Which of 9 films that contain iron has a net spin moment per atom of 2.0 μB within 0.1 μB? To answer this, candidates were calculated one after another using PBE as implemented in VASP.

Each candidate's density of states near the Fermi level is already known from earlier calculations, and the values are tabulated as follows.

| candidate | crystal structure | film | DOS within 0.2 eV of the Fermi level (states/eV per atom) |
|---|---|---|---|
| FeCo2Pt(110) | – | 8 Å, Pt at the surface | 1.031 |
| AlFe3(110) | Fm-3m | 4.1 Å | 0.801 |
| ZnFeNi2(110) | – | 8 Å, Fe at the surface | 0.710 |
| Fe2CoNi(100) | I4/mmm | 7.3 Å | 1.227 |
| Fe2CoCu(110) | Pmmm | 6.2 Å | 1.192 |
| FeCoB2(100) | Pmn2_1 | 9.0 Å | 0.611 |
| Fe2Ni(0001) | P-3m1 | 9.8 Å | 1.173 |
| FeCoPd2(110) | Pmmm | 8.7 Å | 0.957 |
| Fe2PdPt(110) | P4/mmm | 3.8 Å | 1.051 |

Previous results for films that contain iron show a general tendency for the net spin moment per atom to be larger when the density of states near the Fermi level is higher, and candidates were chosen with this in mind.

The calculation for Fe2PdPt(110), the first candidate, gives 1.8 μB. Since the result is too low, a candidate with a higher density of states near the Fermi level was selected, namely Fe2Ni(0001) (1.173 states/eV per atom), which gives 2.1 μB. Its value matches the target of 2.0 μB within the tolerance, so this is the crystal being looked for.